Finding the biaxial strain in the (100) plane at which TiSi3O8 (Cmmm) reaches a target band gap

For TiSi3O8 (Cmmm), which biaxial strain in the (100) plane brings the band gap to 3.378 eV? We accept a result within 0.010 eV. Calculations are done with r2SCANh, using VASP. The crystal structures were relaxed beforehand with PBEsol. Runs are possible only at -2.4, -1.6, -0.8 and 0 %.

We start at -2.4 %. The result is 3.456 eV. The first run used the setting at one end of the range, and its value came out too high. Only settings on one side remain, so -1.6 % is next. It gives 3.371 eV.

The result lies within the tolerance, so the search is over. Interpolated between runs: 3.378 eV at about -1.666 %.